## Search for the biaxial strain in the (0001) plane that gives GaCuO2 (P6_3/mmc) a target minimum direct gap

Sought: the biaxial strain in the (0001) plane at which the minimum direct gap of GaCuO2 (P6_3/mmc) reaches 1.319 eV, within 0.008 eV. This is answered by calculations with PBE in FLEUR. The available settings are limited to -1, 0, +1 and +2 %.

A first run at 0 % gives 1.442 eV.

Too high. Since one run does not show which way to go, −1 % is tried next and gives 1.492 eV.

A linear estimate from the last two runs puts the target near +2.5 %. The closest setting available is +2 %, which gives 1.323 eV.

This result lies within the tolerance, so no further runs are needed. Total: three runs.